The search covered 13 films that contain gallium, and the aim was an ionisation energy of 6.687 eV, within 0.070 eV. The ionisation energy was obtained for each candidate in turn with HSE06@PBE in GPAW. All structures used here had first been relaxed with PBEsol. Values of the band gap, known for each candidate from earlier work, are given in the table below.

| candidate | crystal structure | film | band gap (eV) |
|---|---|---|---|
| GaAs(110) | zinc blende | 6.0 Å | 0.8 |
| AlGaO3(11-20) | R-3 | 7.3 Å | 4.1 |
| AlGaSe3(010) | Cm | 3.8 Å | 1.8 |
| Ga3AsP2(100) | I-4m2 | 3.9 Å | 2.5 |
| AlGaInSb3(100) | Imm2 | 11.1 Å | 1.0 |
| GaAlP2(11-20) | R3m | 7.7 Å | 2.0 |
| Al2GaInP4(010) | Cm | 3.9 Å | 2.7 |
| LiGaS2(10-10) | P-3m1 | 18.3 Å | 2.2 |
| Al2Ga4BiSbP4(11-20) | – | 8 Å, Bi at the surface | 1.4 |
| AlGaSbAs(11-20) | P3m1 | 4.2 Å | 2.2 |
| AlGa2N3(010) | Imm2 | 9.5 Å | 3.3 |
| Al2GaP3(100) | Imm2 | 5.8 Å | 1.1 |
| Ga3As2P(100) | Imm2 | 3.9 Å | 2.3 |

For films that contain gallium, earlier work had found that the ionisation energy tended to be higher when the band gap was larger. This served as a guide in choosing candidates. The first candidate was AlGaSe3(010), whose ionisation energy came out at 5.754 eV. Too low a value led to Al2GaInP4(010), whose band gap of 2.7 eV was larger. The calculation gave 6.228 eV. A linear estimate from the last two results placed the target near a band gap of 3.6 eV. The closest remaining candidate was AlGa2N3(010), with 3.3 eV, which gave 6.768 eV. After three runs, the search was brought to a close with no crystal found. The results gathered up to that point, read according to the guiding rule, placed the band gap of the sought crystal between 2.7 eV and 3.3 eV. No remaining candidate had a value in that interval, and the closest result had been 6.768 eV for AlGa2N3(010).